For BN (wurtzite), we look for the biaxial strain in the (10-10) plane at which the mean nearest-neighbour distance comes to 1.5546 Å, allowing a deviation of 0.0020 Å. Each run uses PET-OMat-S in UPET 0.3.1. Calculations are available only at the following settings: -3.6, -2.4, -1.2 and 0 %.

At −2.4 %, the first result is 1.5423 Å. The value so far is too low. Because stretching a crystal usually moves its atoms apart, the next setting should lie on the side this indicates, so we try 0 %. It gives 1.5662 Å.

From a linear estimate based on the last two results, the target lies near −1.2 %. At −1.2 %, the closest setting, the result is 1.5541 Å. That value lies close enough to the target of 1.5546 Å, and the search stops after three runs.